Screening crystals of three elements by mean nearest-neighbour distance

The task: find one of 12 crystals of three elements whose mean nearest-neighbour distance is 2.25 Å, within 0.03 Å. We calculate candidates one by one with r2SCAN in the unnamed plane-wave code.

We already know the mean atomic mass for each candidate:

| candidate | structure | mean atomic mass (u) |
|---|---|---|
| GaAlSb2 | P3m1 | 85.1 |
| LiNbS3 | R3c | 39.2 |
| ZrHfO4 | Pmmn | 55.6 |
| HfV3N4 | Pm-3m | 48.4 |
| CeSnO4 | P4/nmm | 53.8 |
| ZrTiO4 | Pmma | 33.8 |
| LiIO3 | P6_3 | 36.4 |
| LaCoO3 | R-3c | 49.2 |
| AlInAs2 | P3m1 | 72.9 |
| LaSiO | R-3m | 61.0 |
| In3Sb2As | I-4m2 | 110.5 |
| YNbO4 | I4_1/a | 41.0 |

The choice follows a trend from earlier results for crystals of three elements: a higher mean atomic mass mostly comes with a larger mean nearest-neighbour distance.

ZrTiO4 goes first. It gives 2.01 Å. Too low. CeSnO4 has a higher mean atomic mass, 53.8 u. Its result is 2.26 Å. CeSnO4 gives 2.26 Å, which meets the target of 2.25 Å. We stop after two runs.